Target: a formation energy of -0.2416 eV/atom within 0.0300 eV/atom, among 14 crystals that contain tantalum. Each candidate was calculated individually with PET-OMat-S using UPET 0.3.1. The candidates and their mean nearest-neighbour distances, as obtained in earlier calculations, are as follows.

| candidate | mean nearest-neighbour distance (Å) |
|---|---|
| TaNb2Ru9 (Cmmm) | 2.76 |
| Ta5MoC6 (C2/m) | 2.21 |
| TaNb (P2_1/m) | 2.84 |
| TaGaSi (P3_212) | 2.64 |
| TaMoN2 (P4/mmm) | 2.19 |
| Ta6GaPb (Pm-3) | 2.69 |
| YHf2Ta (Pmm2) | 3.05 |
| TiTaWC3 (C2/c) | 2.18 |
| TaWSi3Ge (Amm2) | 2.67 |
| TaAlCu2 (P4mm) | 2.58 |
| Ti3Ta3C4N2 (P4mm) | 2.17 |
| TaW3Mo (Fmm2) | 2.75 |
| Ta3VC4 (C2/m) | 2.18 |
| TaRu3 (R-3m) | 2.72 |

The choice of candidates relied on earlier results for crystals that contain tantalum, in which the formation energy is mostly higher where the mean nearest-neighbour distance is larger.

The search starts with TaMoN2, which gives -0.5521 eV/atom. This is below the target, so a crystal with a larger mean nearest-neighbour distance was chosen next: TaGaSi, whose mean nearest-neighbour distance is 2.64 Å. It gives -0.2638 eV/atom. This crystal meets the criterion, and the search stops here.